Task: find which of 11 films that contain zinc has an ionisation energy of 6.185 eV within 0.040 eV, calculating the ionisation energy with PBEsol in VASP for one candidate at a time. Known band gaps of the candidates, from earlier calculations:

```json
[
  {"candidate": "Zn2CdSe2S(11-20)", "crystal structure": "P3m1", "film": "4.0 Å", "band gap (eV)": 2.285},
  {"candidate": "MgZn4S5(100)", "crystal structure": "I-4", "film": "4.3 Å", "band gap (eV)": 2.172},
  {"candidate": "ZnCd2SeS2(100)", "crystal structure": "Imm2", "film": "4.1 Å", "band gap (eV)": 2.188},
  {"candidate": "ScZnInO4(11-20)", "crystal structure": "R3m", "film": "8.5 Å", "band gap (eV)": 1.871},
  {"candidate": "ZnSnTeC(11-20)", "crystal structure": "R3m", "film": "3.8 Å", "band gap (eV)": 1.301},
  {"candidate": "MgZnCdO3(100)", "crystal structure": "Imm2", "film": "8.3 Å", "band gap (eV)": 1.004},
  {"candidate": "Zn3SeS2(100)", "crystal structure": "Imm2", "film": "9.6 Å", "band gap (eV)": 2.183},
  {"candidate": "Zn4CdSeS4(11-20)", "crystal structure": "R3m", "film": "3.9 Å", "band gap (eV)": 2.521},
  {"candidate": "MgZn3S4(100)", "crystal structure": "Pmn2_1", "film": "5.7 Å", "band gap (eV)": 2.878},
  {"candidate": "ZnCdAsI(11-20)", "crystal structure": "R3m", "film": "8.9 Å", "band gap (eV)": 1.337},
  {"candidate": "MnZnS2(11-20)", "crystal structure": "P3m1", "film": "5.8 Å", "band gap (eV)": 0.412}
]
```

Guide: for films that contain zinc, earlier results show a higher ionisation energy mostly where the band gap is larger.

First: ZnCdAsI(11-20), giving 5.240 eV. The result is too low. Zn4CdSeS4(11-20), with the larger band gap of 2.521 eV, follows and gives 6.003 eV. By a straight line through the last two results, the target lies at a band gap of about 2.803 eV, so MgZn3S4(100) (2.878 eV) is next: 6.161 eV. This crystal is therefore the answer, found after three runs.